The shear strain between [0001] and [1-100] at which SiS2 (CdI2 type) reaches a target minimum direct gap

We ask at which shear strain between [0001] and [1-100] the minimum direct gap of SiS2 (CdI2 type) reaches 1.844 eV, within 0.008 eV. We answer this with rev-vdW-DF2 calculations in VASP. Calculations are available only at 0, +2.25, +4.5 and +6.75 %.

We start at 0 %. This gives 1.939 eV. The first run used a setting at one end of the range and gave a value that is too high. Only settings on one side remain. The next run therefore uses +2.25 %, which gives 1.906 eV. A linear estimate from the last two runs points to about +6.5 %. We run the closest available setting, +6.75 %. This yields 1.830 eV. The values at +2.25 % and +6.75 % lie on either side of the target. A run at +4.5 % in between yields 1.870 eV. The closest result, 1.830 eV, comes from +6.75 %. It still lies outside the tolerance. The target of 1.844 eV lies between the results of the neighbouring settings +4.5 % and +6.75 %. A linear interpolation between them gives about +6.0 %. No setting therefore satisfies the target.

The full sequence of runs is summarized below.

```
strain (%),minimum direct gap (eV)
0,1.939
2.25,1.906
6.75,1.830
4.5,1.870
```